## Pressure and the volume per atom of In4SbAsP2 (P-4m2)

This section records a search for the pressure at which the volume per atom of In4SbAsP2 (P-4m2) equals 26.60 Å³ to within 0.10 Å³. All runs used PBEsol in VASP. Only the settings 0, 2, 4, 6 and 8 GPa are open to calculation here.

My first run was at 0 GPa, and the result is 28.27 Å³. The current value is too high. From physics, pressure lowers the volume per atom. The next setting is therefore 2 GPa, and there the value is 27.36 Å³. The linear estimate from the last two runs is about 3.7 GPa. I used 4 GPa, the nearest setting available, and it gives 26.56 Å³. That result lies close enough to the target of 26.60 Å³, and the search stops after three runs.

All runs are collected in the following table in the order in which they were carried out.

\begin{tabular}{lr}
\hline
pressure (GPa) & volume per atom (Å³) \\
\hline
0 & 28.27 \\
2 & 27.36 \\
4 & 26.56 \\
\hline
\end{tabular}